# Screening crystals that contain palladium for a desired bulk modulus

This search covers 13 crystals that contain palladium. The target is a bulk modulus of 103 GPa, within 3 GPa, calculated with PET-OMat-S in UPET 0.3.1 for one candidate at a time.

For each candidate, previous calculations provide the volume per atom, as shown below.

| candidate | structure | volume per atom (Å³) |
|---|---|---|
| NiPdSiGe | Pmc2_1 | 14.368 |
| Al4Cu4PdSn | Cm | 15.286 |
| TiFePdSi2 | I-4m2 | 14.209 |
| Ni3PdGe4 | Pm | 14.416 |
| AuPdSn8 | C222 | 25.700 |
| CoNi2Pd | I-4m2 | 12.011 |
| FeCoPd2 | Cmmm | 13.557 |
| Fe9CoPdPt | Pm | 12.566 |
| SrPdPt | P-4m2 | 20.574 |
| Co2Pd5Pt | P4/mmm | 14.425 |
| NiPdPt4Si3 | Pm | 14.200 |
| Fe2NiPdPt2 | Cm | 13.050 |
| Ni3PdSiGe3 | Pm | 14.035 |

For crystals that contain palladium, previous results indicate that the bulk modulus is mostly lower where the volume per atom is larger. Candidates are chosen accordingly. Starting with AuPdSn8, the result is 50 GPa. As the value is below the target, SrPdPt is tried next, having a smaller volume per atom (20.574 Å³). It yields 95 GPa. The result falls short of the target, so the search turns to a smaller volume per atom. With Al4Cu4PdSn, whose volume per atom is 15.286 Å³, the value is 104 GPa. This crystal is the one sought, and the search ends here.